At what share of S replaced by Se does WMo3S8 (Imm2) have a volume per atom of 20.69 Å³, within 0.10 Å³? rVV10 runs in the unnamed plane-wave code are used to find out. Runs are possible only at 0, 12.5, 50, 75 and 100 %.

The first run, at 50 %, gives 20.03 Å³.

The value falls short of the target. To find the direction, a second run is made at 0 %. Result: 18.56 Å³.

The last two results, joined by a straight line, point to about 72 %. At 75 %, the closest setting, the value is 20.66 Å³.

That is within the tolerance of the target, so the search ends.

The table gives every run, in order of execution.

```
share replaced (%)  volume per atom (Å³)
50                                 20.03
0                                  18.56
75                                 20.66
```